## Target formation energy search in crystals of space group P3m1 that contain sulfur

Using VASP with PBE+D3, candidates from 10 crystals of space group P3m1 that contain sulfur are calculated one by one until one has a formation energy of -0.4578 eV/atom within 0.0100 eV/atom.

Known values of the mean nearest-neighbour distance, from earlier calculations, for each candidate:

```
candidate	mean nearest-neighbour distance (Å)
Al4TeSeS2	2.45
In4TeSeS2	2.66
SnSeS	2.65
Ga3InS4	2.40
Al4Se3S	2.42
Cd3Sn3Se5S	2.70
In4Se3S	2.64
Ga4TeSeS2	2.45
Be3Cd3Se5S	2.33
Mg3Cd3Se5S	2.56
```

Earlier results for crystals of space group P3m1 that contain sulfur show that those with a larger mean nearest-neighbour distance mostly have a higher formation energy. This guides the choice. The first candidate is In4Se3S, and its formation energy comes out as -0.5453 eV/atom. With the value too low, Cd3Sn3Se5S is tried next for its larger mean nearest-neighbour distance of 2.70 Å. Result: -0.4115 eV/atom. Drawing a straight line through the last two points suggests a mean nearest-neighbour distance of roughly 2.68 Å, so In4TeSeS2 (2.66 Å) is next. It gives -0.4881 eV/atom. Outcome: no crystal found. The results and the guiding rule point to a mean nearest-neighbour distance between 2.66 Å and 2.70 Å for the wanted crystal, with -0.4578 eV/atom as the aim, yet no untried candidate lies in that interval. Runs made: three runs. Closest result: -0.4881 eV/atom, for In4TeSeS2.